At which thickness of a film with (101) faces would the work function of FePt (P4/mmm) come to 5.181 eV, within 0.010 eV? This was determined by PBEsol calculations in VASP. Calculations could be carried out only at 4.4, 8.7, 13.1 and 17.5 Å.

The search began at 4.4 Å, which gave 4.915 eV.

A value that was too low came from the first run, which had used the setting at the end of the range. The search therefore continued with 13.1 Å on the only side left, and this run gave 5.152 eV.

The last step had gone the right way but not far enough, so the next run was made at 17.5 Å, further on. It gave 5.180 eV.

With the result within the tolerance around the target of 5.181 eV, the search was complete after three runs.

Each run from the steps above appears in the table below, listed in the order of execution.

\begin{tabular}{lr}
\hline
thickness (Å) & work function (eV) \\
\hline
4.4 & 4.915 \\
13.1 & 5.152 \\
17.5 & 5.180 \\
\hline
\end{tabular}